It was to be determined which of 13 crystals of space group P3m1 that contain selenium has a minimum direct gap of 0.242 eV within 0.040 eV. Candidates were calculated one after the other using GPAW 26.7.0 at the PBE+D3(BJ) level.

The table below gives the volume per atom of each candidate, as obtained in earlier calculations.

```
candidate     volume per atom (Å³)
Mo4Se7S                     19.379
Mo3SnSe2S6                  18.923
WMoTe2Se2                   21.816
PtSn2Se2S4                  21.669
LiInSe2                     25.477
Ga6In2Se5S3                 24.586
Zr2Se3S                     23.582
Mo4TeSeS6                   18.278
In8Te2Se5S                  30.196
Cd2SeS                      26.663
Hf3SeS5                     22.090
Ga6In2Te3Se5                27.731
ZrSn2Se2S4                  23.064
```

In earlier results for crystals of space group P3m1 that contain selenium, candidates with a larger volume per atom mostly showed a smaller minimum direct gap. The search is directed accordingly.

1. The calculations began with Cd2SeS, whose minimum direct gap came out as 0.757 eV.
2. Since the last result was too high, a candidate with a larger volume per atom was taken. For In8Te2Se5S (30.196 Å³), 0.238 eV was obtained.

This crystal is therefore the one that was sought, and the search is ended.